Finding the biaxial strain in the (10-10) plane that gives AlAgS2 (P3m1) a chosen minimum optical phonon frequency

Using r2SCAN in the unnamed plane-wave code, we search for the biaxial strain in the (10-10) plane that gives AlAgS2 (P3m1) a minimum optical phonon frequency of 27 cm⁻¹, within 1 cm⁻¹. The choice is limited to -1, -0.5, 0, +0.5 and +1 %, because runs were possible only at these settings.

At +0.5 %, the first calculation gives 31 cm⁻¹. Because the value is too high and one run gives no direction, a second calculation is done at -0.5 %. The result is 37 cm⁻¹. A linear estimate based on the last two runs points to about +1.17 %. We therefore run at +1 %, the closest available setting, and obtain 27 cm⁻¹. This is within the tolerance, so the search ended after three runs.